Using vdW-DF2 in SIESTA, the Fermi velocity of 8 crystals of two elements is calculated one candidate at a time until one lies within 0.1 ×10⁵ m/s of 5.9 ×10⁵ m/s. The crystal structures were relaxed beforehand with LDA.

For all candidates, the mean atomic mass is known in advance:

```
candidate,structure,mean atomic mass (u)
CoPd,P-3m1,82.7
MoAs,NiAs type,85.4
MoN,NiAs type,55.0
FeRh,Cmmm,79.4
FeRu,Cmmm,78.5
FePd,P4/mmm,81.1
MoP,NiAs type,63.5
SeS,P4/mmm,55.5
```

Earlier results for crystals of two elements show that those with a higher mean atomic mass mostly have a lower Fermi velocity. This trend guides the choice of candidates.

A first calculation for FePd gives 5.1 ×10⁵ m/s.

Being below the target, this calls for a lower mean atomic mass. FeRu, at 78.5 u, gives 4.0 ×10⁵ m/s.

The result for FeRu moved away from the target, against the rule of thumb, so the mean atomic mass is not all that counts. The search continues. Being below the target, this calls for a lower mean atomic mass. MoP, at 63.5 u, gives 5.9 ×10⁵ m/s.

This result lies within the tolerance, so this crystal is the one looked for.